At which biaxial strain in the (001) plane does the density of HfTiO4 (Pnc2) come to 6.99 g/cm³, within 0.02 g/cm³? This is determined here by calculations with PBE, carried out in GPAW. Only the settings -2.4, -1.2, 0, +1.2 and +2.4 % were available for the runs.

The first run, at 0 %, gives 6.92 g/cm³. At this point the result is too low. It is known that stretching a crystal usually lowers its density. This points the search toward -2.4 %, where the value is 7.07 g/cm³. A linear estimate from the last two results places the target near -1.1 %, so the next run is at -1.2 %, the closest available setting. It yields 6.99 g/cm³. The result lies within the tolerance, and the search is complete after three runs.

The following table gathers every run from the preceding description, in chronological order.

```
strain (%)  density (g/cm³)
0                      6.92
-2.4                   7.07
-1.2                   6.99
```